This search asks which of 10 films with (110) faces has an ionisation energy of 5.23 eV to within 0.06 eV. Candidates are calculated one by one with PBEsol, using GPAW. The table below lists the mean nearest-neighbour distance of each candidate, taken from earlier calculations.

```
candidate     crystal structure    film  mean nearest-neighbour distance (Å)
InSb(110)           zinc blende  13.9 Å                                2.805
HgTe(110)           zinc blende  13.8 Å                                2.774
In3As2P(110)             C222_1   5.7 Å                                2.557
NaNO2(110)                 Imm2  11.9 Å                                1.553
GeS2(110)                 I-42d   9.8 Å                                2.179
CuCl(110)           zinc blende   5.6 Å                                2.254
SnSe(110)             rock salt   8.4 Å                                2.762
Li2S(110)          antifluorite   4.0 Å                                2.378
CaTe(110)             rock salt   4.5 Å                                2.991
LiGaSe2(110)              I-42d  10.4 Å                                2.410
```

Among films with (110) faces, a larger mean nearest-neighbour distance has in earlier results mostly gone with a lower ionisation energy, and we use this to pick the next candidate. Our first choice is CaTe(110), with a result of 4.81 eV. The result is below the target. Next is SnSe(110), with a smaller mean nearest-neighbour distance of 2.762 Å, which gives 4.53 eV. The result for SnSe(110) moved away from the target, against the rule of thumb. So the mean nearest-neighbour distance is not all that counts. We continue the search. Since the value is too low, we move to Li2S(110), which has a smaller mean nearest-neighbour distance (2.378 Å). The result is 5.20 eV. This crystal is the one we were looking for.